**Screening films that contain selenium for a target value of ionisation energy**

The task is to find one of 11 films that contain selenium whose ionisation energy is 6.146 eV, within 0.080 eV. The ionisation energy is obtained from calculations with LAK in VASP, made for a single candidate at a time. Before these calculations were made, the structures had been relaxed with a different method, PBE. Previous calculations have already established the band gap of the candidates, and these values are listed here.

```
candidate         crystal structure                     film  band gap (eV)
GeSe2(110)                    I-42d                   15.0 Å           1.87
KSeClO3(001)                      –   7 Å, Se at the surface           1.60
BaSeO4(100)                    Pnma                    9.2 Å           4.31
Pb3TeSe2(100)                  Immm                    4.5 Å           1.33
SnPbTeSe(11-20)                 R3m                    8.9 Å           1.13
Zn3Cd2TeSe4(100)               Imm2                    8.5 Å           1.99
Y2Si2SeO6(110)                    –  11 Å, Se at the surface           4.37
LaSbSe2O(100)                P4/nmm                    8.1 Å           1.14
Pb6SeS5(100)                   C2/m                    6.4 Å           0.33
SrSnSe2(11-20)                 R-3m                    8.8 Å           1.85
InAgSe2(110)                  I-42d                    8.8 Å           1.48
```

Among films that contain selenium, a larger band gap has mostly gone together with a higher ionisation energy in earlier results. The search makes use of this tendency.

We begin with Zn3Cd2TeSe4(100), for which the calculation gives 5.821 eV. To raise the result, a crystal with a larger band gap is chosen, namely BaSeO4(100) at 4.31 eV, and it yields 6.159 eV. With this value inside the tolerance, the crystal in question has been found.